AgTe3 (Im-3m): determination of the share of Te replaced by Se that yields a target mean nearest-neighbour distance

It is to be determined at which share of Te replaced by Se the mean nearest-neighbour distance of AgTe3 (Im-3m) reaches 2.917 Å, within 0.010 Å. This is answered by calculations with PBE in VASP. Only the settings 0, 33.3, 66.7 and 100 % are available for runs.

The first run is made at 0 % and gives 3.071 Å. With the first run made at a limit of the range and its value too high, settings on only one side are left for consideration. 66.7 % is selected next. The result is 2.830 Å. The last two runs are joined by a straight line, which meets the target at roughly 43 %. A run at 33.3 %, the nearest available setting, yields 2.918 Å. The target is thereby met within the tolerance, so no further runs are made.